Using the unnamed code and r2SCAN, we sought the biaxial strain in the (10-10) plane at which the density of ThHg2 (P6_3/mmc) comes to 13.867 g/cm³, with a tolerance of 0.020 g/cm³. We can run at -3.6, -2.4, -1.2 and 0 % and at no other setting.

The first run, at 0 %, gives 13.546 g/cm³. So far the result is too low, and stretching a crystal usually lowers its density. The search therefore moves to -1.2 %, with 13.716 g/cm³. A straight line through the last two runs reaches the target near -2.3 %. The nearest available setting, -2.4 %, gives 13.879 g/cm³. The target, 13.867 g/cm³, is met within tolerance, and the search ends.